The task in this entry is to find, among 11 crystals of space group Immm, one whose maximum zone-centre phonon frequency without LO shift is 564.7 cm⁻¹ within 10.0 cm⁻¹. Each candidate is calculated separately with SevenNet-0+D3(BJ) in SevenNet. I list the bulk modulus of each candidate as found in earlier calculations.

| candidate | bulk modulus (GPa) |
|---|---|
| Sc6GaN7 | 214.3 |
| YSc6N7 | 197.4 |
| Sc6AlN7 | 218.0 |
| Lu2InN3 | 157.4 |
| HfTi2SiO8 | 219.7 |
| Sc2InN3 | 189.9 |
| Zr2HfSiO8 | 205.0 |
| Sc4InN5 | 192.8 |
| Ga2InN3 | 204.7 |
| Al2InN3 | 197.0 |
| Y2InN3 | 151.5 |

In earlier results for crystals of space group Immm, crystals with a higher bulk modulus mostly had a higher maximum zone-centre phonon frequency without LO shift. I rely on this when picking the next candidate.

1. Beginning with YSc6N7, I get 652.3 cm⁻¹.
2. Too high. I therefore pick Sc4InN5, whose bulk modulus is lower at 192.8 GPa, and obtain 604.1 cm⁻¹.
3. On a straight line through the last two results the target lies at a bulk modulus of about 189.0 GPa, so I go to Sc2InN3, which comes nearest among the rest at 189.9 GPa. It yields 563.6 cm⁻¹.

With 563.6 cm⁻¹, Sc2InN3 meets the target of 564.7 cm⁻¹. The search took three runs.